Using SevenNet-l3i5 in SevenNet, we work through 10 crystals of three elements, one at a time, in search of a Debye temperature of 208.73 K within 10.00 K. Previous calculations already determine the volume per atom for every candidate, which the table summarises.

```
candidate,volume per atom (Å³)
HfMnO3 (R3c),12.34
ZrHf3O8 (P1),11.83
MoSi2C3 (Imm2),11.24
LiBiO2 (R-3m),13.76
Cu2PdPt (C2/m),13.89
CdBiO3 (R3),15.15
SiSn3O8 (C2),13.39
TaWGe (I4mm),16.43
Sc5Al2Sb7 (C2/m),25.32
HfNbO4 (I-4m2),13.98
```

Earlier results for crystals of three elements show that those with a larger volume per atom mostly have a lower Debye temperature. This guides the choice of candidates.

The search starts at HfNbO4, whose Debye temperature is 292.05 K.

The result is too high. A larger volume per atom points to TaWGe, with 16.43 Å³, and the calculation gives 272.30 K.

From a linear estimate through the last two results, the target lies at a volume per atom of about 24.32 Å³. The closest remaining crystal, Sc5Al2Sb7 (25.32 Å³), gives 204.96 K.

The value lies within the tolerance, so this is the crystal in question and no further candidates need checking.